# Finding the shear strain between [001] and [100] at which AlPbS2F (P4/mmm) reaches a wanted mean nearest-neighbour distance

For AlPbS2F (P4/mmm), we ask which shear strain between [001] and [100] gives a mean nearest-neighbour distance of 2.3248 Å, with a tolerance of 0.0010 Å, and answer it with PBE+D3 runs in CP2K 2026.2. Runs can be performed at 0, +2.25, +4.5 and +6.75 %, but not at any intermediate setting.

At 0 %, the first result is 2.3435 Å. Starting from an extreme setting, the first result came out too high. This leaves the settings on one side only, and the next run, with +4.5 %, yields 2.3304 Å. A linear estimate from the last two results points to about +6.4 %, so we run at +6.75 % and obtain 2.3241 Å. The result falls within the tolerance, and no further runs are needed.